### Finding a crystal with the wanted electron affinity among films with (100) faces

Among 12 films with (100) faces, I wanted one with an electron affinity of 5.414 eV, to within 0.090 eV. The electron affinity was calculated with r2SCAN+rVV10 in the unnamed plane-wave code for one candidate at a time. I used structures that had already been relaxed with PBEsol. I collected the band gap of the candidates from earlier calculations in this table:

```
candidate        crystal structure                    film  band gap (eV)
Mg4ZnO5(100)                  C2/m                  12.9 Å           0.55
Al3Ga2Sb5(100)                  C2                   9.7 Å           0.56
TaCrO4(100)                 Pmn2_1                   9.1 Å           1.00
Ga5Sb3As2(100)                   –  8 Å, As at the surface           0.96
SiGeN2O(100)                  P2_1                  19.2 Å           3.58
SrYCoO4(100)                  I4mm                   3.7 Å           1.05
HfO2(100)                   Pca2_1                  10.5 Å           4.60
TiVO4(100)                 P-42_1m                   9.1 Å           0.32
Zr3S2O4(100)                     –   8 Å, S at the surface           1.67
ZrO2(100)                        –   8 Å, O at the surface           4.04
AlIn2Cu3O6(100)               C2/m                  15.2 Å           0.67
Ga5Sb3AsP(100)                   –   8 Å, P at the surface           1.02
```

For films with (100) faces, earlier results point to a pattern: a larger band gap usually comes with a smaller electron affinity. That is what I went by here.

I began with Ga5Sb3AsP(100) and got 3.980 eV.

To bring the value up I chose TiVO4(100), with a smaller band gap (0.32 eV). It gives 5.469 eV.

This is the crystal I was looking for, so the search ends here.